### Searching crystals with the cubic Laves structure for a given Young's modulus

Target: a Young's modulus of 136.5 GPa, within 6.0 GPa. Candidates: 17 crystals with the cubic Laves structure. Each is calculated in turn with PET-OMAD-S, using UPET. Each candidate's mean nearest-neighbour distance, as found in earlier calculations, is given in the table.

| candidate | mean nearest-neighbour distance (Å) |
|---|---|
| Cu2Pt | 2.50 |
| SrPd2 | 2.91 |
| ScNi2 | 2.55 |
| KBi2 | 3.53 |
| CaIr2 | 2.80 |
| CsBi2 | 3.60 |
| NaBi2 | 3.46 |
| ZrW2 | 2.83 |
| LuAl2 | 2.87 |
| KSb2 | 3.38 |
| NaSb2 | 3.32 |
| HfMo2 | 2.80 |
| ScAl2 | 2.81 |
| InPt2 | 2.81 |
| CaAl2 | 2.97 |
| RbBi2 | 3.56 |
| YNi2 | 2.64 |

Guide: among crystals with the cubic Laves structure, earlier results link a larger mean nearest-neighbour distance with a lower Young's modulus in most cases.

Starting with KBi2, the calculation gives 31.6 GPa. The value falls short of the target, so the choice moves to a smaller mean nearest-neighbour distance. SrPd2 (2.91 Å) gives 93.4 GPa. To raise the result, the next crystal has a smaller mean nearest-neighbour distance: YNi2, 2.64 Å, giving 137.8 GPa. The search is over: this is the crystal sought. Total: three runs.